The question here is at which biaxial strain in the (0001) plane the density of GeC (wurtzite) reaches 6.22 g/cm³, within 0.01 g/cm³. Calculations with LDA in Quantum ESPRESSO are used to answer it. The available settings are limited to -2.25, -1.5, -0.75 and 0 %, and no runs are possible between or beyond them.

A first run at 0 % gives 6.05 g/cm³.

With the result too low, the choice of the next setting follows from the fact that stretching a crystal usually lowers its density. Running -1.5 % gives 6.22 g/cm³. This meets the tolerance, and no further runs are needed.